**Pressure required for a given Poisson's ratio in Al2Ru (Fddd)**

Target: Poisson's ratio of Al2Ru (Fddd) equal to 0.2470, within 0.0006. The pressure needed is found from PBEsol calculations in Quantum ESPRESSO. No settings other than 0, 2, 4 and 8 GPa can be run.

At 0 GPa, 0.2449 is obtained. The first run was made at an end of the available range and gave a value that was too low, so only settings on one side remain. 2 GPa was run next and gave 0.2481. Neither 0 GPa nor 2 GPa gives a result within the tolerance, although the target of 0.2470 lies between their results and no setting exists between the two. Closest result: 0.2481, for 2 GPa. The target would be reached at about 1.3 GPa on a straight line between the two results.